To find which of 11 crystals that contain potassium has a band gap of 0.494 eV within 0.100 eV, calculations with PBE+D3(BJ) in the unnamed plane-wave code were carried out candidate by candidate.

The following table gives the volume per atom of the candidates, taken from earlier calculations.

| candidate | volume per atom (Å³) |
|---|---|
| KC3 (I4/mcm) | 28.5 |
| KP3 (I4/mcm) | 45.3 |
| KAlTe2 (Amm2) | 31.2 |
| K2AuF5 (Cmcm) | 22.8 |
| KYI2F2 (R3m) | 27.2 |
| KF (rock salt) | 19.1 |
| KBiO2 (P4mm) | 17.6 |
| KNbO3 (P4mm) | 13.1 |
| K2SiPbO4 (Pmmm) | 15.1 |
| KCuH2O2 (C2) | 14.1 |
| KLiH2O2 (C2) | 12.6 |

Among crystals that contain potassium, a larger volume per atom has been found in earlier results to go mostly with a smaller band gap, and the choice of candidates was guided accordingly.

First, KC3 was calculated, yielding a band gap of 0.000 eV. A crystal with a smaller volume per atom was needed after this low value, and KYI2F2, at 27.2 Å³, was calculated, giving 0.455 eV. The search ended with KYI2F2, whose value of 0.455 eV meets the target of 0.494 eV.